Finding the share of Se replaced by S at which MgSe (NiAs type) attains a target lattice parameter c

At what share of Se replaced by S does the lattice parameter c of MgSe (NiAs type) come to 6.3934 Å, within 0.0100 Å? Calculations with PBEsol in the unnamed code provide the answer. Only a fixed set of settings could be run, namely 0, 16.7, 66.7, 83.3 and 100 %.

A first run at 83.3 % resulted in 6.1750 Å. The result lay below the target, and with only one run the direction was unclear. A run at 100 % gave 6.1304 Å. From a straight line through the previous two runs, I estimated about 2 %. The nearest setting available was 0 %, where the value came out as 6.3942 Å. This falls within the tolerance, and the search was complete.